The question is which strain along [11-20] under uniaxial stress brings the volume per atom of ZnS (wurtzite) to 19.635 Å³ within 0.006 Å³. It is answered by runs with Stillinger-Weber in LAMMPS. The available settings are limited to -3, -2, -1 and 0 %.

A first calculation at 0 % yields 19.749 Å³. So far the value is too high. It is known that stretching a crystal usually gives it more volume. This points to -2 % as the next setting. The result is 19.661 Å³. A linear estimate from the last two runs puts the target at about -2.6 %. The closest setting on offer is -3 %. It gives 19.636 Å³. With 19.636 Å³ at -3 %, the target of 19.635 Å³ is met.